Task: among 12 crystals of space group P2/m, find one with a longitudinal speed of sound of 3.63 km/s, within 0.20 km/s. Method: PET-MAD-S 1.6. Program: UPET. One candidate per run.

The volume per atom of every candidate is known from earlier calculations:

```
candidate	volume per atom (Å³)
CaCuAuSn2	22.88
Pb2SeS	28.13
Ta2Mo2CN	12.90
Ti4Si3Ge	14.85
Ti8CN3	12.49
YSc2InN4	12.51
Hf4Si3Ge	17.83
TaWMo2	16.28
HfTiNb2N4	10.70
HfNbMo2	17.48
Zr4Si3Ge	18.79
NbMo3N4	10.21
```

The choice uses a trend seen before in crystals of space group P2/m. Crystals of this kind with a larger volume per atom mostly have a lower longitudinal speed of sound. The search starts with YSc2InN4. Result: 7.62 km/s. The result is too high. Next is a crystal with a larger volume per atom: CaCuAuSn2, with 22.88 Å³. It gives 3.50 km/s. This crystal meets the target. The search is complete.